# Searching among crystals that contain caesium for a wanted band gap

Among 13 crystals that contain caesium, I searched for the one whose band gap is 0.52 eV, with a tolerance of 0.10 eV. I calculated the band gap for each candidate in turn using PBE+D3(BJ) in CP2K. The atomic positions and cell shapes come from a relaxation that I had done before with PBE. Since the mean atomic mass was already available for all candidates, I collected it in this table.

```
candidate    structure  mean atomic mass (u)
CsGaS2            C2/c                 66.69
CsBiF6             R-3                 56.98
Cs3GaP2           C2/c                 88.40
Cs2Zn3SeN2      P6/mmm                 71.12
CsH          CsCl type                 66.96
Cs2Zn3TeN2      P6/mmm                 77.20
Cs2O              R-3m                 93.94
Cs2La2Sb2O        Imm2                114.74
CsKSnCl6         F-43m                 55.94
Cs2PbCl6         Fm-3m                 76.19
Cs3La3Si2I4         Cc                114.94
CsLiTeO4           I-4                 47.35
Cs2Zn3SN2       P6/mmm                 65.25
```

My choice was guided by a trend in earlier results for crystals that contain caesium: those with a higher mean atomic mass mostly have a smaller band gap. I began the search with CsBiF6 and obtained 2.75 eV. This was too high, so I chose a crystal with a higher mean atomic mass next: Cs2O, whose mean atomic mass is 93.94 u. It gave 0.53 eV. So this is the crystal I was searching for, and I stopped at this point.